Finding the strain along [001] under uniaxial stress at which Si6SnC (P-42m) reaches the wanted volume per atom

At what strain along [001] under uniaxial stress does Si6SnC (P-42m) reach a volume per atom of 19.15 Å³, to within 0.01 Å³? I run SevenNet-l3i5 calculations in SevenNet to answer that. The available runs cover 0, +0.75, +1.5 and +2.25 %, with nothing in between.

I start at 0 % and get 19.04 Å³.

The value so far is too low. Since stretching a crystal usually gives it more volume, I move to +0.75 %, which gives 19.08 Å³.

A straight line through the last two results points to about +2.06 %. I run +2.25 %, the closest setting available, and it gives 19.15 Å³.

This lies within the tolerance, so I stop the search.